Using PBEsol in SIESTA, we calculate the effective electron mass of 12 crystals that contain bismuth one by one until a value of 0.56 mₑ, within 0.04 mₑ, turns up. All structures used here come from a prior relaxation with r2SCAN. The table below lists the band gap for each candidate, taken from earlier calculations.

```
candidate              band gap (eV)
NaLiHf4Bi2O12 (Pm)             3.398
NbPb2BiO6 (Pmm2)               1.365
Sr2TaBiO6 (Amm2)               3.470
Ca8BiAs3O2 (Amm2)              1.186
LaAl2BiO6 (P4/mmm)             2.893
BiSbO3 (R-3)                   1.960
Cs2AgBiI2Br4 (I4/mmm)          0.955
Ca2TaBiO6 (Amm2)               3.292
Ca4BiAsO (Cmcm)                1.005
Cs2AgBiI5Br (I4mm)             0.821
Li2TaBiO6 (R3)                 1.529
ScBiO3 (R3m)                   0.996
```

Among crystals that contain bismuth, a larger band gap has mostly gone with a larger effective electron mass in earlier results, and this guides which candidate we try.

1. We start with Ca2TaBiO6. Its effective electron mass comes out as 1.30 mₑ.
2. The last value is too high. A smaller band gap points to Li2TaBiO6, at 1.529 eV, which gives 0.80 mₑ.
3. That result is too high, so a crystal with a smaller band gap comes next: Cs2AgBiI2Br4, whose band gap is 0.955 eV. It gives 0.25 mₑ.
4. Drawing a straight line through the two latest results gives a band gap of about 1.279 eV. We take NbPb2BiO6, at 1.365 eV the closest of those left, and get 0.53 mₑ.

This crystal meets the target, and the search ends after four runs.